The aim was to find which of 9 crystals with the rock-salt structure had a longitudinal speed of sound of 2.892 km/s, within 0.200 km/s. The longitudinal speed of sound was calculated for one candidate at a time with PW91 in SIESTA 5.4.2.

Values of volume per atom for all candidates were available from earlier calculations and are tabulated below.

```
candidate  volume per atom (Å³)
SnO                        17.0
LaN                        18.9
CdSe                       23.6
TiN                         9.6
MgO                         9.8
CdO                        13.6
CsF                        27.8
NbC                        11.3
MgTe                       27.1
```

Among crystals with the rock-salt structure, a larger volume per atom had mostly gone with a lower longitudinal speed of sound in earlier results. The search used this as a guide, within crystals with the rock-salt structure only.

The first calculation, for CdO, returned 5.093 km/s. Above target, so the search moved to a larger volume per atom: LaN (18.9 Å³) gave 5.692 km/s. With LaN the result moved away from the target, contrary to the rule of thumb. More than the volume per atom was involved, so the search went on. Since the value exceeded the target, MgTe was chosen for its larger volume per atom of 27.1 Å³. Its result was 4.300 km/s. Too high. A larger volume per atom was sought, and CsF, at 27.8 Å³, gave 2.978 km/s. The match was found here, after four runs.